Target electron affinity in films with (11-20) faces

Which of 12 films with (11-20) faces has an electron affinity of 3.74 eV within 0.10 eV? Candidates calculated in turn with PBE using CP2K. Before the runs, all structures had been relaxed with r2SCAN. Earlier calculations give the following band gap for the candidates.

```
candidate	crystal structure	film	band gap (eV)
CsLiS(11-20)	P6_3/mmc	8.5 Å	2.1
Ge2SnTe2Se(11-20)	P3m1	6.3 Å	0.7
AlGa2InSb4(11-20)	R3m	11.0 Å	0.6
LuYO3(11-20)	P3m1	7.3 Å	2.7
Al3SbAs2(11-20)	P3m1	4.1 Å	1.9
CdPbSeS(11-20)	P3m1	6.1 Å	1.1
Si2GeSn(11-20)	P3m1	6.2 Å, H-capped	2.1
SiGe(11-20)	P-6m2	7.8 Å, H-capped	1.5
KYS2(11-20)	R-3m	6.1 Å	1.8
MgSiN2(11-20)	R-3m	5.7 Å	2.3
MgZnSe2(11-20)	P3m1	10.4 Å	2.3
LaYO3(11-20)	P-3m1	3.8 Å	2.7
```

Earlier results for films with (11-20) faces show that a larger band gap mostly goes with a smaller electron affinity. This guides the choice of candidates here.

The first candidate, AlGa2InSb4(11-20), gives 3.95 eV.

Too high, so the search moves to a larger band gap. Ge2SnTe2Se(11-20), with 0.7 eV, gives 4.32 eV.

Ge2SnTe2Se(11-20) moved the result away from the target, against the rule of thumb. Band gap does not decide alone. Search continues. To lower the result, a crystal with a larger band gap is required, and SiGe(11-20), with 1.5 eV, is selected. It gives 3.27 eV.

A line through the last two points gives band gap near 1.1 eV. CdPbSeS(11-20), at 1.1 eV, is nearest. Result 3.72 eV.

That meets the target of 3.74 eV, so this crystal is the one looked for. Stopped after four runs.